# Picking one of the crystals that contain cadmium by its minimum direct gap

Using r2SCAN+SOC in the unnamed plane-wave code, the minimum direct gap of 8 crystals that contain cadmium is calculated one at a time until one comes to 0.836 eV, within 0.050 eV. I should mention that the geometries were relaxed with HSE06 before these calculations were done. Here are the candidates with their mean atomic masses, which are known in advance:

\begin{tabular}{lrr}
\hline
candidate & structure & mean atomic mass (u) \\
\hline
Mg2Cd3Te3Se2 & Cm & 93 \\
Cd2SiSnP4 & I-4 & 62 \\
ZnCd2Hg2S5 & Cm & 85 \\
InCdAgSe3 & Cm & 95 \\
Cd4HgTe4Se & Imm2 & 124 \\
GaCdSbSe & R3m & 96 \\
CdSiN2 & Pna2\_1 & 42 \\
ZnCd4Te4Se & I-4m2 & 110 \\
\hline
\end{tabular}

For crystals that contain cadmium, earlier results suggest that the mean atomic mass and the minimum direct gap mostly move in opposite directions: a higher mean atomic mass tends to mean a smaller minimum direct gap. I chose the candidates with this in mind.

I started with InCdAgSe3, which gave 0.197 eV.

Since the result is below the target, I moved to a lower mean atomic mass and took ZnCd2Hg2S5 (85 u), which gave 0.847 eV.

That matches the target of 0.836 eV within the tolerance, so this is the crystal I was looking for. It took two runs to find it.